Finding a desired linear thermal expansion coefficient at 300 K among crystals of space group Pm-3m

We look among 9 crystals of space group Pm-3m for one with a linear thermal expansion coefficient at 300 K of 16.81 ×10⁻⁶/K, within 1.00 ×10⁻⁶/K. The linear thermal expansion coefficient at 300 K is calculated for one candidate at a time, with PET-OMAD-S in UPET.

Earlier calculations provide the following values of Debye temperature.

\begin{tabular}{lr}
\hline
candidate & elastic Debye temperature (K) \\
\hline
Na4ICl3 & 245.35 \\
K4H3Cl & 288.93 \\
CsK3Cl4 & 194.99 \\
Ca3GeN & 432.11 \\
Ba4Se3S & 211.54 \\
Mg8SiGe3 & 427.53 \\
SrPb3Se4 & 190.77 \\
Rb4ICl3 & 151.79 \\
Ba3SrCl8 & 182.32 \\
\hline
\end{tabular}

Among crystals of space group Pm-3m, those with a higher Debye temperature mostly have a smaller linear thermal expansion coefficient at 300 K, according to earlier results. The search uses this trend.

We start with Ca3GeN. It gives 12.55 ×10⁻⁶/K. Below the target, the search moves to a lower Debye temperature and takes K4H3Cl (288.93 K). This gives 13.91 ×10⁻⁶/K. Since this is too low, a crystal with a lower Debye temperature is taken next: Na4ICl3, with a Debye temperature of 245.35 K, which gives 45.64 ×10⁻⁶/K. The search found no matching crystal. Judging by the results and the guiding rule, the wanted Debye temperature lies between 245.35 K and 288.93 K. The untried candidates all fall outside these limits. Of the computed crystals, K4H3Cl came nearest, at 13.91 ×10⁻⁶/K.